The question: at which biaxial strain in the (001) plane does the mean nearest-neighbour distance of Sc7InN8 (P2/m) reach 2.2824 Å, within 0.0030 Å? Calculations with PBE in VASP 6.6.1 answer it. Runs are available only at -3, -1.5, 0, +1.5 and +3 %.

The starting point is 0 %. There the value is 2.2501 Å. At this point the value is too low. A known fact helps here: stretching a crystal usually moves its atoms apart. It points the search toward +1.5 %. The value for +1.5 % is 2.2667 Å. A straight line through the last two runs reaches the target at about +2.9 %. The nearest available setting is +3 %. It gives 2.2834 Å. The result is close enough to 2.2824 Å. The search is complete after three runs.